Band gap of Mg3CdTeS3 (P3m1) as a function of biaxial strain in the (0001) plane

For Mg3CdTeS3 (P3m1), we look for the biaxial strain in the (0001) plane that brings the band gap to 0.955 eV, to within 0.010 eV, using WC calculations in GPAW. The geometries come from an earlier relaxation with r2SCAN. Runs can be done only at -1, 0, +1 and +2 %, and at no other settings.

We start at 0 %, which gives 0.882 eV. That is below the target, and a single run does not show which way to move, so a second run is made at +1 %. It gives 0.950 eV. That falls within tolerance, which finishes the search in two runs.